Which strain along [110] under uniaxial stress gives Ba2ZrTiO6 (P4/mmm) a mean nearest-neighbour distance of 2.1718 Å, to within 0.0010 Å? Calculations with PET-OMAD-S in UPET are used to find out. Consider only -3, -2, -1 and 0 %, since runs at any other setting are not possible here.

At -2 %, the calculation yields 2.1627 Å. With the value too low, the next setting is chosen on the side indicated by the fact that stretching a crystal usually moves its atoms apart. This is 0 %, and the result is 2.1747 Å. The results at -2 % and 0 % bracket the target. A run at -1 % follows and gives 2.1687 Å. No available setting meets the tolerance. The target 2.1718 Å falls between the results for -1 % and 0 %, which are adjacent settings. The closest result is 2.1747 Å, at 0 %. A straight line between the two results gives about -0.5 % for the target.